I searched for the share of Sb replaced by Bi at which the calculated density of Mg3Sb2 (P-3m1) equals 4.51 g/cm³ within 0.09 g/cm³. All runs used PBEsol in Quantum ESPRESSO. I could run the calculations only at the following settings: 0, 25, 50, 75 and 100 %.

The starting point was 0 %, where the value came out as 4.09 g/cm³.

Since the first result, taken at the outermost setting, was too low, only one direction was left to explore. The next run used 25 % and returned 4.57 g/cm³.

This is within the tolerance, so the search ended there after two runs.